The aim here is to find the biaxial strain in the (001) plane at which Si2Ge2SnC (Imm2) has a volume per atom of 20.2 Å³, within 0.1 Å³. The calculations use PET-OMat-S in UPET. Runs exist for -1.2, 0, +1.2 and +2.4 % and for no other settings.

Starting at 0 %, we get 19.7 Å³.

So far the result is too low. We know that stretching a crystal usually gives it more volume, so the search moves to +2.4 %. That run gives 20.2 Å³. It is within the tolerance, so the search is done after two runs.